The question is at which biaxial strain in the (110) plane the shear modulus of BP (zinc blende) reaches 166.08 GPa, within 0.40 GPa. Calculations with PBEsol in Quantum ESPRESSO provide the answer. Calculations are available only at -0.75, 0, +0.75 and +1.5 %, so the search is confined to these settings.

Starting at 0 %, the calculation gives 163.28 GPa.

The result lies below the target. To find out which way to go, a further run at -0.75 % was performed, which gives 166.17 GPa.

That result falls within the tolerance, which brought the search to an end.

Interpolated between the runs, the setting for exactly 166.08 GPa lies at about -0.727 %.